**Volume per atom among crystals with the cubic perovskite structure**

Our aim was to find a candidate among 11 crystals with the cubic perovskite structure with a volume per atom within 0.9 Å³ of 12.2 Å³. The calculations were done one crystal at a time in VASP with r2SCAN.

For every candidate the mean atomic mass is already known, and we list it here.

```
candidate  mean atomic mass (u)
CaSnO3                     41.4
AuHgH3                     80.1
RbGeBr3                    79.6
CsGeCl3                    62.4
YGaO3                      41.3
SrGeSe3                    79.4
CsGeI3                    117.2
BaInH3                     51.0
NbPbO3                     69.6
ScTiO3                     28.2
CsGeBr3                    89.1
```

Previous results for crystals with the cubic perovskite structure suggest that the mean atomic mass and the volume per atom tend to rise together: a higher mean atomic mass mostly means a larger volume per atom. We let this guide our choice.

For ScTiO3, our first candidate, we get a volume per atom of 11.1 Å³. That falls short of the target. Moving to a higher mean atomic mass, we tried YGaO3 at 41.3 u, which gives 11.0 Å³. Against our rule of thumb, YGaO3 ends up further from the target. This shows that the mean atomic mass is not the only thing that counts, so we continued the search. To raise the result, a crystal with a higher mean atomic mass is selected: CaSnO3 (41.4 u). Its calculation yields 13.0 Å³. This matches 12.2 Å³ within the tolerance, so the search is over.